## Screening crystals of four elements for a set longitudinal speed of sound

We search 13 crystals of four elements for a longitudinal speed of sound of 6.5 km/s, allowing 0.2 km/s either way. One candidate at a time, the longitudinal speed of sound is calculated with PET-OMat-S in UPET. Earlier calculations provide the volume per atom of every candidate, as listed here.

```
candidate           volume per atom (Å³)
TiMnAlPt (F-43m)                   13.71
ZrCr4Mo3N8 (Cm)                     9.50
Ga2InAuSb4 (Pmm2)                  31.51
Sn4Te2SeS5 (Cm)                    27.41
VNi3Si3Ge (Pm)                     12.96
AlGa2BN4 (P-42m)                    9.83
Ga2In3As3P2 (Imm2)                 25.91
HfTiTa2Si8 (P2)                    14.94
HfAl2W3C2 (P3m1)                   14.14
Al3InBi3As (Cm)                    32.21
HfSi3Ge2N8 (Cm)                     9.95
Ni2AuPtSi2 (P3m1)                  14.24
HfVSiC (R3m)                       13.63
```

We can use what earlier results tell us about crystals of four elements. In these, the ones with a larger volume per atom mostly have a lower longitudinal speed of sound, and this steers the search. The first candidate is AlGa2BN4, and its longitudinal speed of sound comes out at 9.0 km/s. Too high. The next candidate should have a larger volume per atom, so we pick Ga2In3As3P2, with 25.91 Å³, and get 4.5 km/s. We are too low, which points to a crystal with a smaller volume per atom. With 14.94 Å³, HfTiTa2Si8 fits, and it gives 6.4 km/s. This is the crystal that meets the target, found after three runs.